**Which of the crystals of space group Cmmm meets a set mean nearest-neighbour distance**

Using VASP 6.6.1 with PBEsol, we calculate the mean nearest-neighbour distance of 14 crystals of space group Cmmm one at a time, until one reaches 2.56 Å within 0.04 Å.

Each candidate's mean atomic mass is known beforehand and given below.

| candidate | mean atomic mass (u) |
|---|---|
| Ti2SiO | 34.95 |
| RuPbO4 | 62.04 |
| MnFeCo | 56.57 |
| TaMn | 117.94 |
| TlFe2 | 105.36 |
| Zr2InCoNi | 82.98 |
| Hf2W | 180.27 |
| GeTeO4 | 44.04 |
| Y3ZrN4 | 51.75 |
| NaMnH4 | 13.66 |
| MnPd7 | 99.98 |
| TaSO | 76.34 |
| Mg2NiH4 | 15.90 |
| TaAlO4 | 45.32 |

Guiding the search is a trend seen earlier in crystals of space group Cmmm, whose members with a higher mean atomic mass mostly show a larger mean nearest-neighbour distance. We start with MnFeCo, which gives 2.41 Å. Since the result falls short, the next pick has a higher mean atomic mass: TaSO at 76.34 u, yielding 2.17 Å. The result of TaSO moved away from the target, against the rule of thumb, so mean atomic mass is not all that counts. The search continues. Since the result falls short, the next pick has a higher mean atomic mass: TaMn at 117.94 u, yielding 2.54 Å. After three runs, TaMn gives 2.54 Å, which meets the target of 2.56 Å.